**The band gap across crystals that contain carbon and how to hit a target**

To find which of 15 crystals that contain carbon has a band gap of 1.826 eV within 0.200 eV, we run rVV10 calculations in the unnamed code, one candidate at a time.

From earlier calculations, we have the following values of mean nearest-neighbour distance for the candidates.

```
candidate       structure  mean nearest-neighbour distance (Å)
HC2                P2_1/c                                 1.20
NbSiSnC              P3m1                                 2.25
TaSi2SnC2            P3m1                                 2.08
HgH14C14N2Cl2O        P-1                                 1.26
GePbC2              P-6m2                                 2.06
C4S3Br4               P-1                                 1.74
Ti2Se2C            I4/mmm                                 2.31
H4CN2O           P2_12_12                                 1.08
TeH4CN2              Pnma                                 1.20
HfSiSnC              P3m1                                 2.29
Si5GeC4              P3m1                                 1.96
CO2                  R-3c                                 1.17
Ti3GeSnC3            P3m1                                 2.16
Te6H2C7               P-1                                 1.59
C5Br4              P2_1/c                                 1.63
```

Earlier results for crystals that contain carbon show that those with a larger mean nearest-neighbour distance mostly have a smaller band gap, which helps guide the choice here.

1. We begin with HfSiSnC, whose band gap comes out as 0.000 eV.
2. With the result below the target, we try Si5GeC4, whose mean nearest-neighbour distance of 1.96 Å is smaller. Its result is 0.000 eV.
3. The last result is too low, which points to a crystal with a smaller mean nearest-neighbour distance. For C5Br4, with 1.63 Å, we get 1.731 eV.

That settles it: this is the crystal the search set out to find.